Search over 11 crystals of space group C2/m for a formation energy of -1.7643 eV/atom, to within 0.1000 eV/atom. Calculations: PBE in the unnamed plane-wave code, one crystal at a time.

From previous calculations, the mean nearest-neighbour distance of each candidate is as follows.

| candidate | mean nearest-neighbour distance (Å) |
|---|---|
| Sc6AlN7 | 2.191 |
| Fe6Co4NiPt | 2.467 |
| ZrHfO4 | 2.077 |
| KHf2BiO6 | 2.102 |
| AlNi | 2.420 |
| Zr2V2WMo | 2.784 |
| La4NiPdO8 | 2.145 |
| ZrTi5N6 | 2.122 |
| Ni12Pd2Pt | 2.493 |
| Li3Al2GaO6 | 1.983 |
| Al4Cu3 | 2.596 |

Within crystals of space group C2/m, earlier results suggest that a larger mean nearest-neighbour distance mostly means a higher formation energy. Candidates picked with that in mind.

1. Started with Ni12Pd2Pt. Its formation energy comes out at 0.0519 eV/atom.
2. The value is too high, so the next pick has a smaller mean nearest-neighbour distance. ZrTi5N6, with 2.122 Å, gives -1.6851 eV/atom.

This crystal meets the target of -1.7643 eV/atom. Search ended after two runs.